The share of S replaced by Se at which Cu2HgSiS4 (I-42m) reaches the wanted formation energy

The aim was a formation energy of -0.359 eV/atom for Cu2HgSiS4 (I-42m), within 0.008 eV/atom, by adjusting the share of S replaced by Se. All runs were r2SCAN calculations in the unnamed code. We can run at 0, 25, 50, 75 and 100 %, but not at anything in between or beyond those.

To begin with I did a run at 25 % and got -0.470 eV/atom. Since the result is below the target and one run says nothing about the direction, I ran a second calculation at 75 %, which came to -0.391 eV/atom.

A straight line through the last two runs reaches the target at about 95 %. The nearest available setting is 100 %, which gave -0.354 eV/atom. That falls within the tolerance, so no further runs were needed.